### Selecting from crystals of three elements by maximum zone-centre phonon frequency without LO shift

Of 12 crystals of three elements, one was sought with a maximum zone-centre phonon frequency without LO shift of 102.55 cm⁻¹, within 20.00 cm⁻¹. The maximum zone-centre phonon frequency without LO shift was calculated candidate by candidate, using MACE-MPA-0 in MACE.

For each candidate the volume per atom had been calculated before. The table gives these values.

| candidate | volume per atom (Å³) |
|---|---|
| LaFe2As2 (I4/mmm) | 17.4 |
| CuRh2Sn (Heusler) | 15.1 |
| InAuO2 (P6_3/mmc) | 15.6 |
| TiAlCu2 (P4mm) | 14.0 |
| LuZrHf2 (P-6m2) | 24.1 |
| ZrAlN (P31m) | 13.4 |
| Au3Pd5Sn8 (Pm) | 21.9 |
| NbSbO5 (Cc) | 12.4 |
| HfMoC (Pnma) | 14.0 |
| InNiAg (P3m1) | 16.5 |
| InNi2Cu (F-43m) | 13.5 |
| Fe3Co2Ni7 (Pmm2) | 11.2 |

Guide for the choice: in earlier results for crystals of three elements, those with a larger volume per atom mostly had a lower maximum zone-centre phonon frequency without LO shift.

1. The search began with NbSbO5. Result: 881.16 cm⁻¹.
2. Above target, so the search went to LuZrHf2, whose volume per atom of 24.1 Å³ is larger. Result: 101.39 cm⁻¹.

That matched the target of 102.55 cm⁻¹ within the tolerance, and the search among crystals stopped here.